## Finding the right share of Ni replaced by Cu for the mean nearest-neighbour distance of LaNi5 (P6/mmm)

For LaNi5 (P6/mmm), we want a mean nearest-neighbour distance of 2.57 Å (within 0.01 Å) and ask which share of Ni replaced by Cu gives it. Calculations with optB86b-vdW in VASP were used to find out. The calculations could be done at 0, 40, 60, 80 and 100 % only.

The run at 60 % comes out at 2.54 Å.

The result is too low. With only one point the direction is unclear, so we checked 80 % as well: 2.56 Å. That does it. 80 % gives 2.56 Å, and we reached the target of 2.57 Å in two runs.